This entry seeks, among 14 films with (010) faces, one with an ionisation energy of 5.52 eV, within 0.08 eV. The ionisation energy is calculated for one candidate at a time with PBEsol in the unnamed code.

Each candidate's band gap, taken from earlier calculations, is shown in the following table.

| candidate | crystal structure | film | band gap (eV) |
|---|---|---|---|
| ZnCd3Ge4N8(010) | – | 14 Å, Zn at the surface | 1.0 |
| Sc4AlInN6(010) | C2/m | 14.0 Å | 0.5 |
| Ga3InSbAs3(010) | Cm | 4.2 Å | 1.4 |
| Zn2SiO4(010) | Pbam | 4.7 Å | 1.8 |
| In5AsP3N(010) | Imm2 | 8.2 Å | 0.3 |
| Al2GaIn3N6(010) | Cm | 5.0 Å | 0.6 |
| Na2In3AgS6(010) | C2/m | 5.7 Å | 0.5 |
| AlGaIn3P5(010) | Cm | 4.0 Å | 1.8 |
| Al2GaAsP2(010) | Imm2 | 3.9 Å | 1.9 |
| Ag2Te(010) | P2_1/c | 6.6 Å | 0.5 |
| PdPtTe4(010) | P2_1/c | 6.8 Å | 0.2 |
| VTlO3(010) | Pbcm | 16.4 Å | 2.7 |
| Pb2Bi2Te5(010) | Cm | 12.7 Å | 0.8 |
| InCdAgSe3(010) | Cm | 4.3 Å | 1.4 |

Among films with (010) faces, a larger band gap has mostly gone with a higher ionisation energy in earlier results, and the search uses this to choose.

1. VTlO3(010) comes first. Its ionisation energy is 6.92 eV.
2. Since the result exceeds the target, Ga3InSbAs3(010) follows, its band gap being smaller at 1.4 eV. The result is 5.12 eV.
3. With the result too low, AlGaIn3P5(010) is chosen for its larger band gap of 1.8 eV. It returns 5.57 eV.

This crystal matches the target of 5.52 eV and is the one that was looked for. The search ends after three runs.